### Search over share of Te replaced by S for a target maximum zone-centre vibration frequency of ZnCd2Te3 (C2)

Calculations with PET-MAD-S 1.6+D3(BJ) in UPET are used to find the share of Te replaced by S at which the maximum zone-centre vibration frequency of ZnCd2Te3 (C2) comes to 292.3 cm⁻¹, within 5.0 cm⁻¹. Runs are possible at 0, 16.7, 50, 83.3 and 100 % and at no other settings.

A first run was made at 50 %, giving 283.1 cm⁻¹. This value is too low, and from a single run the direction of the correction cannot be told, so a second run was made at 16.7 %. It gave 281.2 cm⁻¹. The next run was made on the other side, at 100 %, because the last step had gone the wrong way. It gave 318.6 cm⁻¹. As the target is enclosed by the runs at 50 % and 100 %, the setting 83.3 % between them was chosen. It gave 308.3 cm⁻¹. With 50 %, the closest result of 283.1 cm⁻¹ is obtained, but it is not within the tolerance. The target of 292.3 cm⁻¹ is enclosed by the results for the neighbouring settings 50 % and 83.3 %. If a straight line is drawn between these two results, the target is reached at about 62 %.